## Which biaxial strain in its plane gives SnSe2 (single layer) the film height I want

This page records a search for the biaxial strain in its plane that brings the film height of SnSe2 (single layer) to 3.19 Å (tolerance 0.01 Å), using LDA in GPAW. I have -1.2, 0, +1.2 and +2.4 % to choose from when setting up runs, and nothing in between.

I began with 0 % and got 3.16 Å. The value is below the target. To see which direction raises it, I ran -1.2 % next and got 3.19 Å. Done: -1.2 % gives 3.19 Å, which is within tolerance, after two runs in total.